A search was made for the share of Al replaced by Sc that brought the entropy at 298 K of AlN (wurtzite) to 12.36 J/(K·mol of atoms), within 0.20 J/(K·mol of atoms), using calculations with PET-OMAD-S in UPET. No settings other than 0, 25, 50, 75 and 100 % could be used for the runs.

Starting at 0 %, the calculation gave a value of 10.57 J/(K·mol of atoms).

Because the opening run sat at an extreme of the range and its result fell short of the target, the search continued from the one side left open. Setting 25 % was tried next and yielded 12.43 J/(K·mol of atoms).

As this was within the tolerance, the search stopped at that point.